## Searching crystals that contain silicon for a wanted mean nearest-neighbour distance

To find which of 13 crystals that contain silicon has a mean nearest-neighbour distance of 2.57 Å within 0.03 Å, we run SevenNet-l3i5 calculations in SevenNet, one candidate at a time.

For guidance, the table below gives the known mean atomic mass of every candidate.

\begin{tabular}{lr}
\hline
candidate & mean atomic mass (u) \\
\hline
LuFe2Si2 (I4/mmm) & 68.57 \\
LuSiO (R-3m) & 73.02 \\
WSi2 (P6\_222) & 80.00 \\
AlMo6Si (Pm-3) & 78.85 \\
ZnCdSi2As4 (I-4) & 66.71 \\
W2MoSi3Ge3 (Cm) & 85.09 \\
AlTlSiO4 (P6\_3) & 46.21 \\
Si2Ge3Sn (I-4m2) & 65.46 \\
MnRu2Si (Heusler) & 71.29 \\
W2SiGeO8 (Cmm2) & 49.70 \\
SiGePb2O8 (Pmmm) & 53.59 \\
CoPdRu2Si8 (R3m) & 49.35 \\
LaYSi2O7 (C2) & 36.00 \\
\hline
\end{tabular}

Among crystals that contain silicon, earlier results indicate that the mean atomic mass and the mean nearest-neighbour distance tend to rise together. This is used to guide the choice.

1. We begin with W2SiGeO8, whose mean nearest-neighbour distance comes out as 1.89 Å.
2. The last result is too low, which points to a crystal with a higher mean atomic mass. For WSi2, with 80.00 u, we get 2.58 Å.

That makes it the crystal the search was after, and it ends after two runs.